## Finding the biaxial strain in the (110) plane that gives Li (fcc) a target volume per atom

This workflow looks for the biaxial strain in the (110) plane that brings the volume per atom of Li (fcc) to 21.597 Å³, with a tolerance of 0.050 Å³. The calculations use optB86b-vdW in VASP. Runs are available only at the following settings: 0, +1.2, +2.4 and +3.6 %.

The starting point is 0 %, and the result there is 20.663 Å³.

A result that is too low can be corrected with a known relation, namely that stretching a crystal usually gives it more volume. Following it, the search continues at +2.4 %, which gives 21.200 Å³.

The last two results define a straight line that reaches the target at about +4.2 %. Since the closest setting available is +3.6 %, the next run uses it and gives 21.600 Å³.

This result is within the tolerance, so the search ends here.

The table below lists every run described above, in the order in which it was made.

| strain (%) | volume per atom (Å³) |
|---|---|
| 0 | 20.663 |
| 2.4 | 21.200 |
| 3.6 | 21.600 |